Runs with PET-OMAD-S in UPET determine at which strain along [110] under uniaxial stress the volume per atom of ZrTiO4 (I-4m2) comes to 12.724 Å³, within 0.005 Å³. Runs are possible only at the following settings: -2.4, -1.2, 0, +1.2 and +2.4 %.

The first run, at -1.2 %, gives 12.698 Å³. The current value is too low. It is known that stretching a crystal usually gives it more volume. The next setting is therefore +1.2 %, giving 12.750 Å³. Taking the last two runs as a straight line, the target falls at about 0.0 %. The closest setting available, 0 %, yields 12.726 Å³. That is close enough to the target, so the search stops here.